This search looks for a crystal with a density of states near the Fermi level of 2.32 states/eV per atom, within 0.04 states/eV per atom, among 9 films with (001) faces that contain titanium. Each candidate is calculated separately with PBE as implemented in Quantum ESPRESSO.

The table below lists the mean nearest-neighbour distance of each candidate, taken from earlier calculations.

```
candidate     crystal structure                     film  mean nearest-neighbour distance (Å)
Ti2N(001)              I4_1/amd                    6.7 Å                               2.0534
HfTiMo2(001)                  –  10 Å, Hf at the surface                               2.6692
TiSi(001)                  Pnma                    7.5 Å                               2.4606
ZrTiSi4(001)                  –   9 Å, Zr at the surface                               2.5643
Ti3CN2(001)                Immm                   13.6 Å                               2.0864
Ti(001)                     fcc                    6.2 Å                               2.8008
Zr2TiC3(001)               Immm                   19.5 Å                               2.2336
Ti2FeS4(001)               C2/m                   10.5 Å                               2.3736
TiC(001)                      –   9 Å, Ti at the surface                               2.1226
```

Within films with (001) faces that contain titanium, earlier results associate a larger mean nearest-neighbour distance mostly with a higher density of states near the Fermi level, which guides the choice.

The search begins with TiSi(001), which gives 1.06 states/eV per atom.

With the value too low, the next choice is Ti(001), whose mean nearest-neighbour distance of 2.8008 Å is larger. The calculation gives 2.33 states/eV per atom.

With this result the target of 2.32 states/eV per atom is met within the tolerance, and the search among the crystals ends here.